Choosing among crystals of space group P6_3mc to match a set minimum direct gap

Using PBEsol in GPAW 26.7.0, we look through 12 crystals of space group P6_3mc one by one for a minimum direct gap of 0.44 eV, within 0.10 eV. Earlier calculations give the following formation energies for the candidates.

```
candidate  formation energy (eV/atom)
AlInCO                        -0.6402
MgTe                          -0.8198
ZnBeS2                        -0.9200
Ca2SiO4                       -2.8666
MgZnO2                        -2.0495
CaAlSbO                       -1.6225
LiBeSb                        -0.2783
KMgAs                         -0.4666
NbAlC2                         0.0882
CuCSN                          0.1698
MgZnSe2                       -0.9210
CaAlAsO                       -1.8568
```

Earlier results for crystals of space group P6_3mc show that those with a higher formation energy mostly have a smaller minimum direct gap, which guides the choice. A first calculation, for MgZnSe2, yields a minimum direct gap of 1.57 eV. This is above the target, so we move to a crystal with a higher formation energy, namely NbAlC2 (0.0882 eV/atom), which gives 0.41 eV. The result meets the target of 0.44 eV, so this is the crystal we wanted.